The task is to pick, from 11 crystals of three elements, the one whose effective electron mass is 0.464 mₑ within 0.020 mₑ. We work through the candidates one by one, using r2SCAN in GPAW 26.7.0. The geometry of each crystal comes from an earlier relaxation with PBEsol, a separate method.

Before we start, it helps to look at the minimum direct gap of each candidate, which is known from earlier calculations.

```
candidate,structure,minimum direct gap (eV)
HfTiO4,I-4m2,2.965
RbYTe2,R-3m,2.504
MgZn3Te4,I-42m,2.071
Li2MoO4,spinel,4.291
SrZrO3,cubic perovskite,4.238
AlInO3,R3c,3.103
AlBN2,P3m1,5.558
NaGaSe2,I-42d,2.407
Al4AsP3,P-4m2,1.835
Cs2HgTe2,Pbam,2.170
ZnGa2Te4,I-4,1.585
```

Earlier results for crystals of three elements show that those with a larger minimum direct gap mostly have a larger effective electron mass. We can use this to guide our choice.

We start with Al4AsP3. The calculation gives 0.308 mₑ. We are below the target, so we go to Cs2HgTe2, whose minimum direct gap of 2.170 eV is larger. This gives 0.427 mₑ. If the minimum direct gap and the result were linked by a straight line, the target would sit at about 2.274 eV. We choose NaGaSe2, whose minimum direct gap of 2.407 eV is closest, and get 0.240 mₑ. Against our expectation, NaGaSe2 gives a result further from the target. Clearly more than the minimum direct gap matters here, and we carry on. Since the value falls short, we look for a larger minimum direct gap. HfTiO4 has 2.965 eV, and its result is 0.842 mₑ. A linear estimate from the last two results suggests a minimum direct gap of about 2.615 eV. Among the crystals still left, RbYTe2 is nearest, at 2.504 eV. Its result is 0.474 mₑ. We are now close enough to the target of 0.464 mₑ, and this crystal is the one we wanted.